This section seeks the share of N replaced by C that brings the lattice parameter c of ZrTi3Nb2N6 (P4/mmm) to 13.0846 Å within 0.0030 Å, using a series of r2SCAN calculations in VASP 6.6.1. The set of settings at which calculations were possible is limited to 0, 4.17, 8.33 and 16.67 %.

At 4.17 %, the initial run yields 13.0524 Å.

The result falls short of the target, but one run alone does not show which way to move. A second run at 16.67 % gives 13.1043 Å.

On a linear estimate from the last two points, the target should be reached at roughly 11.9 %. At 8.33 %, the nearest setting available, the calculation gives 13.0865 Å.

With this result inside the tolerance, the search is complete after three runs.

The following table gathers the runs described in this section, listed in the order in which they were performed.

| share replaced (%) | c (Å) |
|---|---|
| 4.17 | 13.0524 |
| 16.67 | 13.1043 |
| 8.33 | 13.0865 |